## Finding the strain along [11-20] under uniaxial stress that gives TaPbSe2 (P-6m2) the wanted Fermi velocity

We want to find the strain along [11-20] under uniaxial stress at which TaPbSe2 (P-6m2) has a Fermi velocity of 5.13 ×10⁵ m/s, give or take 0.01 ×10⁵ m/s. To find it, we run PBEsol in the unnamed plane-wave code. The set of possible runs is limited to -3, -2, -1 and 0 %.

Our first setting is 0 %, and it gives 5.17 ×10⁵ m/s.
So the opening run was at the edge of the range, and it gave too high a value. There is no room to go further out, which means every remaining candidate is on one side. We take -2 % next and get 5.13 ×10⁵ m/s.
So the answer is -2 %, where the result is 5.13 ×10⁵ m/s. It took two runs to get there.